Identification of a crystal with a specified band gap among crystals that contain germanium

Among 10 crystals that contain germanium, the one with a band gap of 2.7 eV, within 0.1 eV, is sought. The band gap is calculated with r2SCAN in GPAW for one candidate at a time. The geometries are those obtained from an earlier relaxation with PBEsol. Known values of the mean atomic mass for the candidates are collected in the table below.

```
candidate          mean atomic mass (u)
SiGe2Pb (P3m1)                     95.1
GeTeO4 (Cmmm)                      44.0
Cu2GeO2 (C2/c)                     46.3
GeSnSe2 (Cmc2_1)                   87.3
Ni3PdSiGe3 (Pm)                    66.1
MgGeO3 (R-3c)                      29.0
Na3Cr3GeO8 (P2/m)                  28.4
CrMoGe2S2 (P2/m)                   59.6
Ge3SnSe2S2 (Pm)                    69.8
SnGeSiC (Pmm2)                     57.9
```

In earlier results for crystals that contain germanium, the band gap is mostly smaller when the mean atomic mass is higher. The selection of candidates is based on this. For GeTeO4, the first candidate, the calculated band gap is 0.7 eV. The last result falls short of the target. A candidate with a lower mean atomic mass is therefore calculated: Na3Cr3GeO8 (28.4 u), which yields 2.8 eV. This crystal is therefore accepted as the one looked for, and the search is concluded.